## Search for a target volume per atom among crystals that contain molybdenum

The search seeks, among 13 crystals that contain molybdenum, one with a volume per atom of 12.1 Å³ to within 0.2 Å³, calculating each candidate in turn with PBE in GPAW. For each candidate the mean atomic mass is known beforehand:

```json
[
  {"candidate": "Ti2Mo", "structure": "P-3m1", "mean atomic mass (u)": 64},
  {"candidate": "W3MoSi8", "structure": "C2/m", "mean atomic mass (u)": 73},
  {"candidate": "Ta2Mo8Si3Ge3", "structure": "C2", "mean atomic mass (u)": 89},
  {"candidate": "ZrMoTe8", "structure": "P422", "mean atomic mass (u)": 121},
  {"candidate": "Ti4NbW2MoSi8", "structure": "Amm2", "mean atomic mass (u)": 61},
  {"candidate": "ZrMoSi4", "structure": "Cmme", "mean atomic mass (u)": 50},
  {"candidate": "Mn2Mo", "structure": "P6_3/mmc", "mean atomic mass (u)": 69},
  {"candidate": "TaMoCN", "structure": "Pmm2", "mean atomic mass (u)": 76},
  {"candidate": "VMoB4", "structure": "P-6m2", "mean atomic mass (u)": 32},
  {"candidate": "WMo2", "structure": "CdI2 type", "mean atomic mass (u)": 125},
  {"candidate": "ZrHfMo2Si4", "structure": "Pmm2", "mean atomic mass (u)": 72},
  {"candidate": "MnGa2Mo", "structure": "P2_1/m", "mean atomic mass (u)": 73},
  {"candidate": "HfTiMo2O8", "structure": "Pmmm", "mean atomic mass (u)": 46}
]
```

Candidates are selected according to a trend among crystals that contain molybdenum: earlier results show that a higher mean atomic mass mostly goes with a larger volume per atom.

1. ZrHfMo2Si4 is taken first and gives 16.6 Å³.
2. To lower the result, HfTiMo2O8, with a lower mean atomic mass of 46 u, is calculated next: 11.8 Å³.
3. From the last two results, a linear estimate gives a mean atomic mass of about 48 u. The closest candidate left is ZrMoSi4 (50 u), which gives 15.1 Å³.

The results so far and the search rule place the sought crystal at a mean atomic mass between 46 u and 50 u, but none of the remaining candidates falls in this range. The closest result, 11.8 Å³, was obtained for HfTiMo2O8.